Which of 13 crystals of space group R3 has a band gap of 1.93 eV, within 0.10 eV? To answer this, the band gap was calculated for one candidate at a time with PBE in GPAW. Each candidate's mean atomic mass, known before the search, is shown below.

| candidate | mean atomic mass (u) |
|---|---|
| FeCu3Si4 | 45 |
| Sc2AlBiO6 | 42 |
| CoNi2TeO6 | 40 |
| Si5SnC6 | 28 |
| Ti2CoNiO6 | 31 |
| Ru4Ge3Pb | 104 |
| Mn3CoSi4 | 42 |
| BaHfFe2O6 | 52 |
| Ta3V3GaGe | 105 |
| ZnPdPb2O6 | 68 |
| Al6AsP5 | 33 |
| LaYScAlO6 | 40 |
| Al4CoNi3 | 43 |

In earlier results for crystals of space group R3, a higher mean atomic mass usually came with a smaller band gap. Candidates were selected with this in mind. The first candidate is Ru4Ge3Pb, with a calculated band gap of 0.00 eV. Since the value is below the target, the next choice is BaHfFe2O6, whose mean atomic mass is lower at 52 u. The result is 0.94 eV. Since the value falls short, a candidate with a lower mean atomic mass comes next. That is Al6AsP5 (33 u), which gives 1.90 eV. Because this result lies within the tolerance, this crystal is the one sought, identified after three runs.